Among 10 crystals that contain tellurium, we search for one with a band gap of 3.2 eV, within 0.1 eV. Candidates are calculated one at a time with HSE06@PBE in GPAW. The crystal structures were relaxed beforehand with r2SCAN. The mean atomic mass of each candidate is already known:

```
candidate,structure,mean atomic mass (u)
SiGeSnTe6,Cc,109.45
ZnCd3TeSe2S,Cm,90.03
ZrTeH2O6,R-3,31.68
Zn3HgTe2Se2,Pmm2,101.23
Mg4Te3Se,I-42m,69.87
Mg3ZnCd2Te6,Cm,94.06
Cd6TeSe2S3,Cm,88.02
Cd6Te3Se2S,Cm,103.94
Zn2BeTeS2,Imm2,55.25
GaAgTe2,I-42d,108.20
```

For crystals that contain tellurium, earlier results show that a higher mean atomic mass mostly goes with a smaller band gap, and the choice of candidates follows this.

We start with Zn3HgTe2Se2, which gives 1.1 eV. Since the value falls short of the target, Zn2BeTeS2 follows, with a lower mean atomic mass (55.25 u) and a result of 2.2 eV. This is too low, so a crystal with a lower mean atomic mass is next: ZrTeH2O6, at 31.68 u. It gives 4.6 eV. Search outcome: none found. The rule guiding the search, together with the values obtained so far, points to a mean atomic mass from 31.68 u to 55.25 u. None of the remaining candidates lies in this interval. The nearest value, 2.2 eV, was obtained for Zn2BeTeS2.